For PtRu (P4/mmm), which biaxial strain in the (001) plane gives a volume per atom of 14.502 Å³, within 0.020 Å³? I find out by running r2SCAN calculations in VASP 6.6.1. For this exercise, runs are possible at -1.6, -0.8, 0, +0.8 and +1.6 % only.

At 0 %, the first result is 14.395 Å³.
With the value too low, I look at what we know: stretching a crystal usually gives it more volume. This points me to +1.6 %, and that run gives 14.614 Å³.
By a straight line through the two most recent points, the target lies at about +0.78 %. At +0.8 %, the closest setting I can use, I get 14.505 Å³.
The result lies within the tolerance, so I am done after three runs.